To determine which of 11 sheets that contain sulfur has an effective hole mass of 4.40 mₑ (tolerance 0.01 mₑ), successive PBE calculations were performed in GPAW 26.7.0, one candidate at a time. Values of band gap for each candidate, taken from earlier calculations, are listed below.

```
candidate    band gap (eV)
HfSn2Se3S3             0.5
Zr2PtSe3S3             0.7
Hf2TiSeS5              0.4
PtSn2Se3S3             1.1
ZrSn2SeS5              0.8
GeSn2SeS5              1.1
Ge5Pb3Se5S3            0.8
Zr2TiSe2S4             0.4
Hf2TiSe2S4             0.4
In8Se5S3               1.5
ZrSn2Se3S3             0.4
```

The selection relied on a trend seen in earlier results for sheets that contain sulfur, in which a larger band gap usually accompanies a larger effective hole mass.

The initial candidate was ZrSn2Se3S3, whose effective hole mass came out at 0.22 mₑ. With the result below the target, the search moved to In8Se5S3, whose band gap is larger at 1.5 eV, and obtained 4.40 mₑ. The search therefore converged on In8Se5S3, which gave 4.40 mₑ, after two runs.